A search was made for the share of Ti replaced by V that brought the Poisson's ratio of TiB2 (P6/mmm) to 0.149, within 0.002, using calculations with PBEsol in Quantum ESPRESSO 7.5. The calculations were restricted to 0, 33.3, 66.7 and 100 %, and no other settings were available.

A first calculation was carried out at 33.3 % and gave 0.141. This was lower than the target. A single result did not show in which direction to move, so the calculation was repeated at 66.7 %, which gave 0.149. This met the target of 0.149 within the tolerance, and no further runs were made.